We search 10 films that contain oxygen for one with an electron affinity of 5.83 eV, within 0.20 eV, and calculate each candidate in turn with PBEsol+D3 in GPAW 26.7.0. We relax the crystal structures with PBE before these calculations. For each candidate, we already know the band gap from previous calculations. The table collects these values.

\begin{tabular}{lrrr}
\hline
candidate & crystal structure & film & band gap (eV) \\
\hline
LiBO2(110) & I-42d & 7.4 Å & 5.75 \\
GeSnO4(110) & I4\_1md & 9.4 Å & 1.45 \\
LiAlO2(001) & P4\_12\_12 & 9.4 Å & 3.77 \\
LiO(11-20) & P6\_3/mmc & 7.9 Å & 1.83 \\
GeO2(001) & Pa-3 & 9.5 Å & 1.96 \\
SnSiO4(010) & Cmmm & 13.0 Å & 1.38 \\
ZnSnO3(001) & C2/m & 18.0 Å & 1.11 \\
SiO2(110) & C222\_1 & 4.4 Å & 5.79 \\
InCuO2(11-20) & R-3m & 10.1 Å & 0.20 \\
Li2O(311) & antifluorite & 12.6 Å & 2.74 \\
\hline
\end{tabular}

Among films that contain oxygen, a larger band gap mostly goes with a smaller electron affinity, according to earlier results. This guides which candidate we try. We start with ZnSnO3(001), which gives 6.48 eV. Too high, so we pick LiO(11-20), with a larger band gap of 1.83 eV, and get 2.69 eV. A straight line through the last two results puts the target at a band gap of about 1.23 eV. Of the crystals left, SnSiO4(010) comes nearest, with 1.38 eV. It gives 5.96 eV. This is the crystal we look for, and no further candidates are needed.